## Looking for a crystal with a chosen band gap among crystals that contain germanium

My aim was to find a crystal among 10 crystals that contain germanium with a band gap of 3.46 eV, allowing a deviation of 0.20 eV. Each candidate was calculated separately with r2SCAN+D3(BJ) in the unnamed plane-wave code. From earlier calculations, I already knew the volume per atom of each candidate. These values are listed here:

<table>
<tr><th>candidate</th><th>structure</th><th>volume per atom (Å³)</th></tr>
<tr><td>Si3GeO8</td><td>C2/m</td><td>8.093</td></tr>
<tr><td>Ge2N2O</td><td>Cmc2_1</td><td>13.623</td></tr>
<tr><td>GeO2</td><td>P3_121</td><td>13.316</td></tr>
<tr><td>ZrHfSiGeO8</td><td>Pm</td><td>10.972</td></tr>
<tr><td>TiGe2</td><td>Immm</td><td>15.660</td></tr>
<tr><td>Ag2HgGeSe4</td><td>I-42m</td><td>26.121</td></tr>
<tr><td>HfGeO4</td><td>I4_1/amd</td><td>11.535</td></tr>
<tr><td>HfTiSi3Ge</td><td>C2</td><td>15.202</td></tr>
<tr><td>MgGeO3</td><td>Cmcm</td><td>8.996</td></tr>
<tr><td>HfGe5N8</td><td>I-4</td><td>11.857</td></tr>
</table>

Earlier results for crystals that contain germanium show that those with a larger volume per atom mostly have a smaller band gap. I used this to guide my choice.

1. I began the search with HfGeO4 and obtained 5.10 eV.
2. This was too high, so I chose a crystal with a larger volume per atom next: TiGe2, whose volume per atom is 15.660 Å³. It gave 0.00 eV.
3. Using the last two results for a linear estimate, I expected the target at a volume per atom of about 12.861 Å³. Among the remaining crystals, GeO2 with 13.316 Å³ was the nearest, and its result was 4.24 eV.
4. A linear estimate from the last two results pointed to a volume per atom of about 13.747 Å³. I picked Ge2N2O, with 13.623 Å³, as the closest remaining crystal and obtained 3.45 eV.

That meets the target of 3.46 eV within the tolerance, so this is the crystal I wanted, found after four runs.